At which pressure does the c-axis product of resistivity and mean free path of Hf (hcp) come to 10.795 ×10⁻¹⁶ Ω m², within 0.030 ×10⁻¹⁶ Ω m²? Calculations with PBEsol in VASP are used to answer this. Calculations are available only at the following settings: 0, 1.5, 3 and 4.5 GPa.

The first run, at 0 GPa, gives 11.298 ×10⁻¹⁶ Ω m².

The first run used the extreme setting at one end of the available range, and its value was already too high. Only settings on one side of it could therefore bring the value down, and the next run used 3 GPa, which gave 10.989 ×10⁻¹⁶ Ω m².

A linear estimate based on the last two runs points to about 4.9 GPa, and the nearest available setting, 4.5 GPa, yields 10.792 ×10⁻¹⁶ Ω m².

The run at 4.5 GPa gives 10.792 ×10⁻¹⁶ Ω m², which meets the target of 10.795 ×10⁻¹⁶ Ω m². The search took three runs.

For reference, the runs are tabulated below in the order in which they were made.

```
pressure (GPa)	c-axis product of resistivity and mean free path (×10⁻¹⁶ Ω m²)
0	11.298
3	10.989
4.5	10.792
```